The task is to find the biaxial strain in the (001) plane at which CoGe (C2/m) has a density of 8.57 g/cm³, within 0.01 g/cm³. Calculations with LDA in the unnamed plane-wave code provide the answer. For this task, you pick your runs from 0, +0.8, +1.6 and +2.4 % and from nothing else.

Run one uses 0 % and returns 8.75 g/cm³.

The current value is too high. From physics we know that stretching a crystal usually lowers its density, so +1.6 % is the sensible next choice. It yields 8.56 g/cm³.

That meets the target within the tolerance. The search ends here, after two runs.

Between the runs, the value would hit exactly 8.57 g/cm³ near +1.516 %.